# Looking through point defects in crystals that contain sulfur for a target change in volume per atom

The question was which of 13 point defects in crystals that contain sulfur comes to a change in volume per atom of −0.733 %, within 0.100 %. I calculated the change in volume per atom one candidate at a time with PET-MAD-S 1.6+D3(BJ) in UPET.

The table below lists the distance to the site's neighbours of each candidate, taken from earlier calculations.

| candidate | crystal structure | defect | mean distance to neighbours (Å) |
|---|---|---|---|
| Sn4Se5S3 | Cm | In-doped, cell of 24 atoms | 2.6817 |
| SnS2 | P6_3mc | 12.5% Se | 2.5560 |
| Hf3SeS5 | P3m1 | 20% Bi | 3.1205 |
| ZrSnSe3S | P3m1 | Br-doped, −1% biaxial strain in the (0001) plane, cell of 24 atoms | 2.8129 |
| Mo2TeS3 | P-6m2 | Sb-doped, cell of 36 atoms | 2.7550 |
| GeSn4Se5S5 | P3m1 | 20% Cl | 2.8087 |
| WMoS4 | P-6m2 | V-doped, cell of 24 atoms | 2.3653 |
| Sb2S3 | R-3m | 7.14% Pb, −0.5% biaxial strain in the (0001) plane | 2.9442 |
| Cd5HgS6 | Pm | Al-doped, cell of 24 atoms | 2.3019 |
| Mg3Zn3SeS5 | P3m1 | Au-doped, cell of 36 atoms | 2.5240 |
| W2SeS3 | P3m1 | P-doped, cell of 24 atoms | 2.4280 |
| WMoTeS3 | P3m1 | P-doped, cell of 24 atoms | 2.4357 |
| PtSnS4 | P2/m | Br-doped, cell of 24 atoms | 2.7993 |

In earlier results for point defects in crystals that contain sulfur, the ones with a larger distance to the site's neighbours mostly have a larger change in volume per atom too, so I picked candidates with that in mind.

The first candidate was GeSn4Se5S5 with 20% Cl, with a change in volume per atom of 0.924 %.

That is too high, so next I took a crystal with a smaller distance to the site's neighbours: SnS2 with 12.5% Se, whose distance to the site's neighbours is 2.5560 Å. It gave −0.727 %.

That matches −0.733 %, so this crystal is the one the search was after.